# Tuning the uniaxial stress of InCuSn2O6 (R3) by means of the strain along [11-20] under uniaxial stress

For InCuSn2O6 (R3), we look for the strain along [11-20] under uniaxial stress giving a uniaxial stress of -3.481 GPa, accepting results within 0.400 GPa. The calculations use PBEsol in VASP 6.6.1. No intermediate settings are available, as runs are limited to -2, -1, +1 and +2 %.

The search begins with a run at -1 %. The result is -1.791 GPa.

Because more stretching needs more tensile stress and the current value is too high, the workflow selects -2 % as the next setting. It returns -3.523 GPa.

That is within the tolerance of the target value, and no further runs are needed.

An interpolation between the runs puts the exact target of -3.481 GPa at roughly -1.98 %.